Transverse strain of Sr6SnPbO2 (P4/mmm) as a function of strain along [100] under uniaxial stress

The aim is to find the strain along [100] under uniaxial stress at which the transverse strain of Sr6SnPbO2 (P4/mmm) reaches -0.40 %, within 0.04 %. This is determined with LDA calculations in VASP. Runs are available at -2, -1, +1 and +2 % and at no intermediate or further settings.

A first run at +1 % results in -0.19 %.
Because a crystal that is stretched in one direction usually shrinks across it, a value that is too high indicates which side to search. The next setting was +2 %, and the result was -0.38 %.
At +2 %, the result of -0.38 % meets the target of -0.40 %. In total two runs were needed.